We want the mean nearest-neighbour distance of GaAs (wurtzite) to come to 2.4476 Å, within 0.0030 Å, and ask which biaxial strain in the (11-20) plane achieves this. The answer comes from PBEsol calculations in VASP. We can carry out runs at -3, -1.5, 0, +1.5 and +3 % and at no other settings.

The search opens with a run at -1.5 %, which gives 2.4254 Å.

So far the value is too low. Physics gives a clear hint here: stretching a crystal usually moves its atoms apart. Following that hint, we move to +1.5 % and obtain 2.4585 Å.

The last two points, joined by a straight line, reach the target at about +0.5 %. At 0 %, the nearest setting, the result is 2.4480 Å.

This meets the tolerance, and no further runs are needed.

For reference, every run from the steps above is collected in the following table, in the order in which it was made.

```
strain (%)  mean nearest-neighbour distance (Å)
-1.5                                     2.4254
1.5                                      2.4585
0                                        2.4480
```